Dependence of the maximum zone-centre phonon frequency without LO shift of LaIrP (I4_1md) on biaxial strain in the (110) plane

The aim was to find the biaxial strain in the (110) plane for which the maximum zone-centre phonon frequency without LO shift of LaIrP (I4_1md) equals 360.69 cm⁻¹ within 2.00 cm⁻¹. All runs used PET-OMAD-S in UPET. Calculations are available only at the following settings: -2.25, -1.5, -0.75 and 0 %.

The first run, at −2.25 %, gives 369.78 cm⁻¹.

The first run used the extreme setting and returned a value that was too high. This left settings on a single side of it, of which −1.5 % was tried next. The result was 360.88 cm⁻¹. This agrees with the target of 360.69 cm⁻¹ within the tolerance, and the search ends after two runs.